Search over share of As replaced by Sb for the Debye temperature of AlAs (NiAs type)

Calculations with PBEsol in VASP were used to find the share of As replaced by Sb at which the Debye temperature of AlAs (NiAs type) came to 234.6 K, to within 7.0 K. Runs were available for 0, 33.3, 66.7 and 100 %, and only for these.

At 0 %, the starting point, the result was 369.3 K. With the first run at the end of the range and its value too high, only one direction was left to search. The run at 33.3 % followed and returned 307.6 K. From the last two runs, a linear estimate placed the target near 73 %. Since 66.7 % was the closest available setting, it was used, giving 251.0 K. The step had been in the right direction but too short. The next run, at 100 %, went further and gave 234.3 K. This lay close enough to 234.6 K, and the search was ended after four runs. An interpolation between the runs placed exactly 234.6 K near 99.4 %.